The question is which strain along [11-20] under uniaxial stress brings the volume per atom of CoPd (WC type) to 12.81 Å³, within 0.01 Å³. It is answered with PBEsol in VASP 6.6.1. Values are available at -2.4, -1.2, 0, +1.2 and +2.4 %. Other settings have no entries.

The first run, at −1.2 %, gives 12.69 Å³.

The value so far is too low. Since stretching a crystal usually gives it more volume, the next run uses +1.2 %. It gives 12.81 Å³.

The result is within the tolerance, so no further run is needed.